We want to find the biaxial strain in the (001) plane at which the static permittivity of BiBrO (P4/nmm) reaches 59.23, within 2.00. To answer this, we run PBE+D3(BJ) calculations in VASP 6.6.1. Calculations can be run only at the settings 0, +0.8, +1.6 and +2.4 %.

We start with 0 % and obtain 40.04. Since the first run sat at an extreme setting and gave too low a value, only one direction is left to search. The next run used +1.6 %. It gave 58.15. Since this falls within the tolerance, the search ends after two runs.